A search was made for the pressure that brought the effective hole mass of SeC2S2N2 (Pnma) to 2.51 mₑ, within 0.05 mₑ, using calculations with N12 in VASP. The atomic positions and cell shapes were taken from an earlier relaxation with r2SCAN+D3(BJ). No settings other than 0, 0.5, 1 and 1.5 GPa could be used for the runs.

The initial setting was 1.5 GPa, for which 2.11 mₑ was obtained. Since the first run already lay at an end of the range and fell below the target, the remaining choices lay on a single side. The search moved to 1 GPa, where the result was 2.22 mₑ. A straight line through the last two results reached the target at about -0.32 GPa. The nearest available setting was 0 GPa, which gave 2.61 mₑ. Since the target fell between the values at 0 GPa and 1 GPa, an intermediate setting, 0.5 GPa, was chosen next. The result was 2.38 mₑ. The search ended without a setting inside the tolerance. Results at the adjacent settings 0 GPa and 0.5 GPa bracketed the target of 2.51 mₑ, with 0 GPa the closer at 2.61 mₑ. Interpolating linearly, the target would have been reached at roughly 0.22 GPa.